For Ba2HfTiO6 (Pmm2), the biaxial strain in the (001) plane giving an in-plane stress of 3.40 GPa within 0.30 GPa is sought through PET-OMAD-S calculations in UPET 0.3.1. Within this study, simulations are restricted to -1, -0.5, +0.5 and +1 %.

Starting from +0.5 %, the result is 1.64 GPa. The value so far is too low. Since more stretching needs more tensile stress, the next run uses +1 % and gives 3.20 GPa. This value is within the tolerance, and the search stops here after two runs.